The task is to find, among 13 crystals of three elements, a crystal with a minimum direct gap of 2.96 eV within 0.20 eV. We calculate one candidate after another with HISS+SOC, using the unnamed code. The following table gives the mean atomic mass for each candidate, which is known before the search.

| candidate | mean atomic mass (u) |
|---|---|
| Ga5As4P (Imm2) | 67.9 |
| MgP2O6 (C2/m) | 20.2 |
| In5As4P (Imm2) | 90.5 |
| BaW2Se6 (C2/m) | 108.8 |
| MgTa2O6 (C2/m) | 53.6 |
| BaW2S6 (C2/m) | 77.5 |
| HfSn3O8 (Cmmm) | 55.2 |
| PbSeS (P4/mbm) | 106.1 |
| MgSb2O6 (C2/m) | 40.4 |
| MgAs2O6 (C2/m) | 30.0 |
| Mg5ZnTe6 (P-31m) | 79.4 |
| AlIn3As4 (P3m1) | 83.9 |
| SiSn3O8 (Cmmm) | 42.7 |

To choose the next candidate, I rely on earlier results for crystals of three elements: those with a higher mean atomic mass mostly have a smaller minimum direct gap.

The first candidate is PbSeS, and its minimum direct gap is 1.01 eV. Because the result is too low, we move to a lower mean atomic mass and choose AlIn3As4 (83.9 u). Its result is 1.14 eV. This is below the target, so we pick a crystal with a lower mean atomic mass next: Ga5As4P, with a mean atomic mass of 67.9 u. It gives 2.02 eV. A straight line through the last two results places the target at a mean atomic mass of about 50.8 u. Of the remaining candidates, MgTa2O6 comes closest (53.6 u), and it gives 7.05 eV. Drawing a straight line through the last two points, we find the target at a mean atomic mass of roughly 65.2 u. We choose HfSn3O8, whose mean atomic mass of 55.2 u lies closest, and obtain 5.13 eV. For the target of 2.96 eV, the rule and the results so far narrow the mean atomic mass to the range between 55.2 u and 67.9 u. None of the remaining candidates lies in that range, so the search finds no crystal. Ga5As4P's value of 2.02 eV is the closest I obtain.